## Looking through crystals that contain selenium for a given band gap

We look for a band gap of 0.8 eV, to within 0.1 eV, among 11 crystals that contain selenium, calculating the candidates one by one with LDA in the unnamed code.

The mean atomic mass needs no new calculation. The values for all candidates are these:

```
candidate	structure	mean atomic mass (u)
K2Se	antifluorite	52
Ga2Se3	Cc	75
MoSe2	R3m	85
HgSe	P3_221	140
GeSe	Fm-3m	76
MgSe	WC type	52
GeSe2	I-42d	77
MgSe	F-43m	52
PbSe	zinc blende	143
Na3HSe	Pm-3m	30
ZrSe3	P2_1/m	82
```

Among crystals that contain selenium, a higher mean atomic mass has mostly gone together with a smaller band gap in earlier results. This helps us decide which candidate to try.

The first candidate is Na3HSe, and its band gap comes out as 2.9 eV. The result is above the target, so we pick a crystal with a higher mean atomic mass. MoSe2, at 85 u, gives 0.8 eV. With this result inside the tolerance, the search has found its crystal after two runs.